# Finding the strain along [0001] under uniaxial stress that gives a target maximum zone-centre phonon frequency without LO shift for Ga3AsP2 (P3m1)

Calculations with LDA in the unnamed code were used to find the strain along [0001] under uniaxial stress at which the maximum zone-centre phonon frequency without LO shift of Ga3AsP2 (P3m1) is 369 cm⁻¹, within 1 cm⁻¹. Only 0, +0.75, +1.5 and +2.25 % can be run, and nothing in between.

A first run at 0 % yields 373 cm⁻¹.

Result of the first run is too high, and it was taken at the outermost setting. The search therefore continues on the only side left, with +0.75 %, giving 369 cm⁻¹. That is within the tolerance of the target, so the search stops here after two runs.